The following question is considered: at which pressure is a density of 6.22 g/cm³ obtained for Zr2Ti3N5 (R-3m), within 0.01 g/cm³? It is answered by calculations with PET-OMat-S in UPET. The settings open to calculation are restricted to 0, 1.5, 3, 4.5 and 6 GPa.

A first calculation is made at 0 GPa, giving 6.18 g/cm³. The value obtained so far is too low. Since pressure raises the density, the next run is made at 3 GPa, which gives 6.25 g/cm³.

A straight line through the last two runs reaches the target at about 1.7 GPa. The nearest available setting is 1.5 GPa, which gives 6.22 g/cm³. Since this falls within the tolerance, the search is complete, three runs having been made.